Screening crystals of 5 elements for a wanted effective electron mass

The question for this entry: which of 14 crystals of 5 elements has an effective electron mass of 0.424 mₑ, within 0.040 mₑ? We calculate the effective electron mass with PBE in GPAW, one candidate at a time.

For each candidate, the minimum direct gap is known from earlier calculations and is given in the following table.

\begin{tabular}{lrr}
\hline
candidate & structure & minimum direct gap (eV) \\
\hline
HfSiGe2N4O2 & P1 & 2.883 \\
LaTiAlSnO6 & F-43m & 2.148 \\
BaSrHfSnO6 & I-4 & 3.812 \\
RbLaMgMoO6 & F-43m & 2.002 \\
Cs2GaTlI3F3 & R3m & 1.291 \\
Zn3GeTeSe2S & Pm & 1.316 \\
BaSrSnPbO6 & I-4 & 0.537 \\
NaLiTaNbSe6 & R3 & 0.609 \\
NaLi2TiCuSe4 & P-42m & 1.855 \\
Ga4Au4TeSe6S & Amm2 & 0.629 \\
NaLiNbSbS6 & R3 & 0.592 \\
LaMgTlMoO6 & F-43m & 1.630 \\
Cs2CdFeGe6N6 & Fm-3m & 1.540 \\
Cs2CdFeSi6N6 & Fm-3m & 1.944 \\
\hline
\end{tabular}

To pick candidates we lean on earlier results for crystals of 5 elements: those with a larger minimum direct gap mostly have a larger effective electron mass.

The first candidate is NaLi2TiCuSe4. Its effective electron mass comes out as 1.214 mₑ. Too high. The next candidate is BaSrSnPbO6, with a smaller minimum direct gap of 0.537 eV, and it gives 0.298 mₑ. The linear estimate says a minimum direct gap of about 0.718 eV. We pick Ga4Au4TeSe6S, whose minimum direct gap of 0.629 eV is the closest available, and obtain 0.503 mₑ. That is too high, so next we take a crystal with a smaller minimum direct gap: NaLiNbSbS6, whose minimum direct gap is 0.592 eV. It gives 0.347 mₑ. To bring the value up we choose a larger minimum direct gap: NaLiTaNbSe6 has 0.609 eV and gives 0.387 mₑ. This is within the tolerance, so the search ends with this crystal after five runs.